This section looks for the biaxial strain in the (001) plane at which PdPtSi2 (P2_1/m) has a volume per atom of 14.55 Å³. A deviation of 0.02 Å³ is allowed. The calculations use MACE-MPA-0 in MACE. Runs are possible only at the following settings: -3, -2, -1 and 0 %.

A first run is made at 0 %. It gives 14.98 Å³. So far the result is too high. Since stretching a crystal usually gives it more volume, the next setting should be -1 %. The run with -1 % gives 14.82 Å³. A straight line through the last two runs reaches the target at about -2.7 %. The nearest available setting is -3 %. It gives 14.54 Å³. The target of 14.55 Å³ is met within the tolerance. The search took three runs.